Among 10 crystals that contain tungsten, a crystal with a maximum zone-centre phonon frequency without LO shift of 606.1 cm⁻¹ within 20.0 cm⁻¹ is sought. The candidates are calculated one after another with PET-OMAD-S in UPET.

The mean nearest-neighbour distance of each candidate, known from earlier calculations, is listed in the following table.

```
candidate  structure  mean nearest-neighbour distance (Å)
ZrHfNb2W2       Pmma                                 2.85
TaWC2         P4/mmm                                 2.20
CsW2S6         Fd-3m                                 2.51
WSiGe           Cmmm                                 2.63
BaCdWMoO8        I-4                                 1.91
TiCu6W          Pmm2                                 2.52
Nb3Zn4W3        Amm2                                 2.47
TaW3O8          P2/m                                 1.97
TaWMo2          P2/m                                 2.73
W3N8            Cmmm                                 1.95
```

For crystals that contain tungsten, it is known from earlier results that the maximum zone-centre phonon frequency without LO shift is mostly lower where the mean nearest-neighbour distance is larger. This relation served as a guide in the search.

For TaW3O8, the first crystal calculated, the maximum zone-centre phonon frequency without LO shift comes out as 730.3 cm⁻¹. The value is too high, and TaWC2, having a larger mean nearest-neighbour distance of 2.20 Å, is therefore examined. It gives 614.2 cm⁻¹. This crystal meets the target within the tolerance and is thus the one being looked for.